# Locating the biaxial strain in the (0001) plane at which Zr6TiN7 (R-3m) reached the desired mean nearest-neighbour distance

In this section, the biaxial strain in the (0001) plane was sought at which the mean nearest-neighbour distance of Zr6TiN7 (R-3m) reached 2.2755 Å to within 0.0009 Å. The runs were made with PET-OMat-S in UPET 0.3.1. Calculations could be performed at 0, +0.5, +1 and +1.5 %, and at these settings alone.

The first run, at 0 %, gave 2.2685 Å. So far the result had been too low. It is known that stretching a crystal usually moves its atoms apart. The search therefore moved to +0.5 %, and this gave 2.2729 Å. A straight line through the last two runs reached the target at about +0.80 %. The nearest available setting was +1 %, which gave 2.2774 Å. No setting met the tolerance. The target of 2.2755 Å fell between the results for the adjacent settings +0.5 % and +1 %, of which +1 % came closer with 2.2774 Å. Linear interpolation placed the target at about +0.79 %.